Calculations with rVV10 in the unnamed code are used to find the share of Ge replaced by Pt that brings the gap between filled and empty levels of GeSe (Pnma) to 0.75 eV, within 0.04 eV. Calculations can be done at 0, 6.25, 12.5 and 25 % and at no other setting.

Starting at 0 %, the result is 0.84 eV.

A value that is too high at the outermost setting leaves a single direction open. The search therefore continues with 6.25 % and obtains 0.63 eV. The neighbouring settings 0 % and 6.25 % give results on either side of 0.75 eV, but neither lies within the tolerance. The closer of the two is 0 %, with 0.84 eV. A straight line between the two results reaches 0.75 eV at about 2.7 %.